Selection of films that contain tungsten by surface energy

The search looked for a surface energy of 1.737 J/m², within 0.060 J/m², among 10 films that contain tungsten. Each candidate was calculated in turn in the unnamed plane-wave code at the PBEsol level. Earlier calculations had given the mean nearest-neighbour distance for each candidate, listed in the table below.

\begin{tabular}{lrrr}
\hline
candidate & crystal structure & film & mean nearest-neighbour distance (Å) \\
\hline
Ti5Ru4W(101) & P4/mmm & 9.0 Å & 2.539 \\
Nb5W2(100) & I4/mmm & 4.8 Å & 2.634 \\
TiW(100) & Cmmm & 7.8 Å & 2.623 \\
WO3(100) & P4/ncc & 5.2 Å & 1.760 \\
VCo2WSi2(010) & Pmc2\_1 & 6.8 Å & 2.316 \\
RuWO4(001) & P-42\_1m & 5.7 Å & 1.834 \\
TaWSi4(010) & Cmmm & 8.0 Å & 2.535 \\
RuW(11-20) & R-3m & 5.5 Å & 2.591 \\
W3Si5Ge(100) & Fmm2 & 4.6 Å & 2.540 \\
W2Mo(10-10) & CdI2 type & 15.4 Å & 2.635 \\
\hline
\end{tabular}

For films that contain tungsten, earlier results indicated that the surface energy was mostly higher where the mean nearest-neighbour distance was larger. This rule guided the search.

The first candidate was W2Mo(10-10), whose surface energy came out as 3.680 J/m².

To bring the value down, WO3(100) was calculated next, its mean nearest-neighbour distance being 1.760 Å and thus smaller. The result was 0.871 J/m².

The result was too low, so a crystal with a larger mean nearest-neighbour distance was taken next: RuWO4(001), whose mean nearest-neighbour distance is 1.834 Å. It gave 1.730 J/m².

The search ended here, since this was the crystal that had been sought.